# Cs2YAgCl6 (Fm-3m): adjusting the strain along [001] under uniaxial stress to reach a set band gap

Problem: at which strain along [001] under uniaxial stress does the band gap of Cs2YAgCl6 (Fm-3m) reach 5.207 eV, within 0.010 eV? We answer this with HSE06@PBE calculations in GPAW 26.7.0. The crystal structures used here had previously been relaxed with PBEsol. Calculations are available only at the following settings: 0, +1.5, +3 and +4.5 %.

Starting at +3 %, the calculation yields 5.289 eV.
One run cannot show whether to increase or decrease the setting, and the value is too high. At 0 % we obtain 5.480 eV.
From a linear estimate based on the last two results, the target lies near +4.3 %. At +4.5 %, the closest setting, the result is 5.207 eV.
The search ends at +4.5 % with 5.207 eV, after three runs.

All of the runs discussed in the steps above are summarised in the table that follows, in the order they were made.

```
strain (%)	band gap (eV)
3	5.289
0	5.480
4.5	5.207
```